This experiment searches 11 crystals that contain magnesium for a minimum direct gap of 1.023 eV, with a tolerance of 0.200 eV. The minimum direct gap of each candidate is obtained separately with WC in ABINIT. Before these calculations, all structures were relaxed with PBEsol.

Below is the known mean atomic mass of every candidate.

| candidate | structure | mean atomic mass (u) |
|---|---|---|
| MgCd3Te2Se2 | Pm | 96.8 |
| K2MgH4 | I4/mmm | 15.2 |
| MgZnO2 | R-3m | 30.4 |
| MgSiN2 | I-42d | 20.1 |
| MgAl2C2 | P-3m1 | 20.5 |
| MgZnO2 | R3m | 30.4 |
| Li6MgI8 | Fm-3m | 72.1 |
| MgZn3O4 | P3m1 | 35.6 |
| Li6MgCl8 | Fm-3m | 23.3 |
| MgAl2O4 | spinel | 20.3 |
| MgZn3O4 | Cm | 35.6 |

The choice is guided by earlier results for crystals that contain magnesium: in most of them, a higher mean atomic mass is accompanied by a smaller minimum direct gap. The calculation of MgAl2C2, as first candidate, yields 2.913 eV. This is too high, so a crystal with a higher mean atomic mass is taken next: MgZn3O4 (P3m1), with 35.6 u. It gives 1.103 eV. The result matches the target of 1.023 eV, so this crystal is the one looked for, found after two runs.